**Adjustment of thickness of a film with (110) faces to reach a set electron affinity for InP (zinc blende)**

The question was at which thickness of a film with (110) faces the electron affinity of InP (zinc blende) would be 3.95 eV, with a tolerance of 0.03 eV. It was answered by runs with HSE06@PBE in GPAW. The crystal structures had been relaxed beforehand with PBE. Only the settings 4.2, 8.4, 12.6 and 16.9 Å were open to calculation.

At 4.2 Å, the starting point, the result was 3.37 eV. The first run, at an extreme setting, had fallen short of the target. With only one direction open, 8.4 Å came next. Its result was 3.78 eV. The result had moved toward the target without reaching it, so 12.6 Å, further in the same direction, was tried next and gave 3.96 eV. The target of 3.95 eV was thereby met within the tolerance, and the search ended after three runs.